**Setting the biaxial strain in the (010) plane to match a wanted volume per atom for NaLaTi2O6 (Amm2)**

This search looks for the biaxial strain in the (010) plane that brings the volume per atom of NaLaTi2O6 (Amm2) to 11.73 Å³ within 0.04 Å³, using VASP 6.6.1 with PBEsol. Only the following settings are available for runs: -2.4, -1.2, 0, +1.2 and +2.4 %.

Running at +2.4 % first, we obtain 11.93 Å³. The current result is too high. It is known that stretching a crystal usually gives it more volume, so the search continues with 0 %. This gives 11.56 Å³.

Going by a straight line through the two latest results, the target should be at roughly +1.1 %. So we take +1.2 %, the nearest available, and obtain 11.73 Å³. The run at +1.2 % gives 11.73 Å³, which is close enough to 11.73 Å³. That completes the search in three runs.

Every run so far appears in the table below, in the order in which it was made.

| strain (%) | volume per atom (Å³) |
|---|---|
| 2.4 | 11.93 |
| 0 | 11.56 |
| 1.2 | 11.73 |